**The thickness of a film with (11-20) faces required for a target band gap of Al2AsP (P3m1)**

The band gap of Al2AsP (P3m1) should reach 1.53 eV, within 0.02 eV. The thickness of a film with (11-20) faces needed for this is found from PBEsol calculations in GPAW. Calculations are available only at the following settings: 3.9, 7.9, 11.8 and 15.7 Å.

The search begins at 15.7 Å, with a result of 1.50 eV. Since the first run sat at the edge of the available settings and fell short, the next run uses 7.9 Å from the remaining side. The result is 1.70 eV. The target lies between the results at 7.9 Å and 15.7 Å, so the next run is at 11.8 Å. It gives 1.54 eV. This is within the tolerance, which ends the search after three runs.